This entry searches 13 indium vacancies for one whose defect formation energy is 5.70 eV to within 0.20 eV. Candidates are calculated one after another with MACE-MPA-0+D3(BJ), using MACE.

The table below lists the maximum shift of a host atom for each candidate, taken from earlier calculations.

```
candidate     crystal structure                                                defect  max. shift of a host atom (Å)
Ga2In3N5                    R3m            In vacancy (site 1 of 3), cell of 29 atoms                            0.1
AlGa2InO6                    R3                          In vacancy, cell of 39 atoms                            0.3
In5Sb2As3                   R3m            In vacancy (site 1 of 5), cell of 29 atoms                            2.2
InCuO2                 P6_3/mmc                          In vacancy, cell of 31 atoms                            0.2
Ga2In3Sb2As3                R3m  In vacancy (next to 1 As and 3 Sb), cell of 29 atoms                            0.6
Ga3In4As7                   R3m            In vacancy (site 2 of 4), cell of 41 atoms                            0.5
AlInP2                      R3m                          In vacancy, cell of 27 atoms                            0.4
ScInN2                     Amm2            In vacancy (site 2 of 3), cell of 23 atoms                            0.2
Al3GaIn2N6                   Cm            In vacancy (site 2 of 2), cell of 35 atoms                            0.1
GaInAs2                   P-4m2            In vacancy (site 1 of 2), cell of 23 atoms                            0.5
InS                       P-6m2            In vacancy (site 1 of 2), cell of 31 atoms                            1.5
Mg3In2SiO8                   Cm            In vacancy (site 1 of 2), cell of 27 atoms                            0.5
ScAl2In3N6                 P3m1            In vacancy (site 2 of 3), cell of 35 atoms                            0.2
```

The choice is guided by earlier results for indium vacancies, in which the defect formation energy mostly falls as the maximum shift of a host atom rises. Starting with the In vacancy in In5Sb2As3, the calculation gives 1.72 eV. Since the result lies below the target, the next candidate should have a smaller maximum shift of a host atom. The crystal the In vacancy in InS, with 1.5 Å, gives 2.66 eV. To bring the result up, a crystal with a smaller maximum shift of a host atom is needed, and the In vacancy in Ga2In3Sb2As3, with a maximum shift of a host atom of 0.6 Å, gives 0.69 eV. The rule of thumb fails for the In vacancy in Ga2In3Sb2As3, whose result lies further from the target than before. Evidently the maximum shift of a host atom is not the only factor, and the search proceeds. As the result is too low, the search moves to a smaller maximum shift of a host atom and takes the In vacancy in Ga2In3N5 (0.1 Å), which comes out at 5.83 eV. The search ends with the In vacancy in Ga2In3N5, whose result of 5.83 eV is within the tolerance. It took four runs.